### Crystals that contain selenium screened for a target minimum direct gap

This memo describes a search among 9 crystals that contain selenium for a crystal whose minimum direct gap is 1.6 eV, within 0.1 eV. Each candidate is calculated in turn with PBE in FLEUR. The crystal structures had been relaxed with PBEsol before these calculations were run. The following table gives the mean atomic mass of every candidate. These values are known beforehand.

| candidate | structure | mean atomic mass (u) |
|---|---|---|
| Cd2HgSeS2 | P3m1 | 94.75 |
| Cd4Te2SeS | Pm | 101.98 |
| CaAl2Se4 | I-4 | 58.56 |
| Zn3Se2S | Imm2 | 64.36 |
| SrSe | rock salt | 83.30 |
| CaSe | rock salt | 59.52 |
| Cs5NaSe3 | P-62m | 102.72 |
| ZnSe | zinc blende | 72.18 |
| Mg2SeS | R-3m | 39.91 |

For crystals that contain selenium, earlier results indicate that the minimum direct gap is mostly smaller where the mean atomic mass is higher. The choice of candidates follows this trend.

A first calculation for Mg2SeS gives a minimum direct gap of 2.8 eV.

This is too high, so the next candidate has a higher mean atomic mass: Zn3Se2S, whose mean atomic mass is 64.36 u. It gives 1.6 eV.

That value is close enough to 1.6 eV, so this crystal is the one sought, found after two runs.